# Matching a required maximum zone-centre phonon frequency without LO shift within a set of crystals of space group Cm

Our goal is a crystal with a maximum zone-centre phonon frequency without LO shift of 534.42 cm⁻¹, allowing 20.00 cm⁻¹ either way. There are 16 crystals of space group Cm to choose from, and each calculation, done with SevenNet-l3i5 in SevenNet, covers one of them.

We start from the mean nearest-neighbour distance of the candidates, which earlier calculations provide:

| candidate | mean nearest-neighbour distance (Å) |
|---|---|
| YGa2InO6 | 1.9678 |
| ScAlGaN3 | 1.9419 |
| TaNbP2 | 2.5339 |
| ZrSi5Ge6 | 2.4312 |
| Mg4Zn3O7 | 2.1305 |
| La2LuAlO6 | 2.0805 |
| Ba2SrTi3O9 | 2.0570 |
| Sc2SiGeO7 | 1.7630 |
| ZrNb3O8 | 1.9869 |
| AlGa4InN6 | 1.9535 |
| MgZnHg3Te5 | 2.7836 |
| ZrTiPb2O6 | 2.0280 |
| Mg2HgO3 | 2.0298 |
| LuAlGa2O6 | 1.8734 |
| GdGa2InO6 | 1.9719 |
| Mg2Sn2SeS3 | 2.6176 |

To choose the next candidate, we use a trend from earlier results for crystals of space group Cm: where the mean nearest-neighbour distance is larger, the maximum zone-centre phonon frequency without LO shift is mostly lower.

1. First up is AlGa4InN6, with a result of 657.66 cm⁻¹.
2. That's above the target. Next is Mg4Zn3O7, whose mean nearest-neighbour distance is larger at 2.1305 Å, and it gives 542.33 cm⁻¹.

That matches the target of 534.42 cm⁻¹, so the search ends with this crystal.